## Finding the biaxial strain in the (001) plane that gives InTe2 (P-3m1) a chosen strain normal to the plane

We want the biaxial strain in the (001) plane at which InTe2 (P-3m1) has a strain normal to the plane of 1.110 %. A deviation of up to 0.200 % is acceptable. The calculations use PBE in VASP. Only the settings -2, -1, +1 and +2 % are open to us.

At +2 %, the first run yields −2.342 %. At this point the value is too low. A known fact helps here: a crystal that is stretched in a plane usually gets thinner across it. It points the search toward −1 %. The value for −1 % is 1.160 %. The target was 1.110 %. This result lies within the tolerance, so we stop after two runs. Interpolation gives about −0.96 % as the setting for exactly 1.110 %.